Target: a minimum direct gap of 0.335 eV for InCuO2 (R-3m), within 0.007 eV. Variable: thickness of a film with (11-20) faces. Method: PBE in GPAW. Only the following settings are available: 5, 6.7, 8.4 and 10.1 Å.

Start at 8.4 Å. Result: 0.208 eV. The result is below the target. To find the direction, a second run is made at 6.7 Å. Result: 0.296 eV. Right direction, too short a step. So 5 Å is next. Result: 0.339 eV. The result is close enough to the target 0.335 eV. No further run is needed.